Calculations with PBEsol (CP2K) were used to establish which pressure brings the band gap of BaZr2PbO6 (Amm2) to 3.488 eV, with a tolerance of 0.009 eV. At 0, 3, 6, 9 and 12 GPa, and at no other setting, runs could be performed.

The search begins at 12 GPa, where the result is 3.615 eV.
Here the opening run sat at a limit of the range and came out too high. The search therefore turns to the remaining side, where 9 GPa gives 3.573 eV.
From a straight line through the two most recent results, the target should be met at roughly 2.9 GPa. At 3 GPa, the nearest available setting, the result is 3.485 eV.
This lies within the tolerance, so the search ends here.